We are looking among 12 crystals of space group Pm that contain copper for one with a Young's modulus of 120.47 GPa, give or take 3.00 GPa. Each candidate is calculated separately with PET-OMat-S in UPET. Here is the volume per atom of each candidate, as found in earlier calculations.

| candidate | volume per atom (Å³) |
|---|---|
| CuAg3P4Se4 | 22.5 |
| Ni4CuAgSn2 | 14.1 |
| Al2NiCu4Ag | 13.0 |
| Al2Co5Cu3 | 11.8 |
| Cu3Au3Sn2 | 17.4 |
| Ti2CoCu | 13.7 |
| LiCuBrCl | 22.1 |
| CoCuAg4Sn2 | 17.6 |
| Al2CoCu7 | 12.3 |
| InCuAg4Sn2 | 20.0 |
| ZnCu3Se3S | 20.5 |
| NiCu4AgBi2 | 16.8 |

Among crystals of space group Pm that contain copper, a larger volume per atom has mostly gone with a lower Young's modulus in earlier results. That guides which candidate we try.

1. The first calculation, for CuAg3P4Se4, gives a Young's modulus of 43.99 GPa.
2. Too low. We move to a smaller volume per atom and take Ni4CuAgSn2, with 14.1 Å³, which gives 113.50 GPa.
3. The linear estimate from the last two results is a volume per atom of about 13.3 Å³. Of those left, Al2NiCu4Ag is nearest at 13.0 Å³: 113.00 GPa.
4. Against the rule of thumb, Al2NiCu4Ag landed further from the target. The volume per atom clearly is not the whole story, so we keep going. Since that is too low, we choose Al2CoCu7, with a smaller volume per atom of 12.3 Å³, and obtain 121.09 GPa.

That matches the target 120.47 GPa within the tolerance, so this is the crystal we wanted.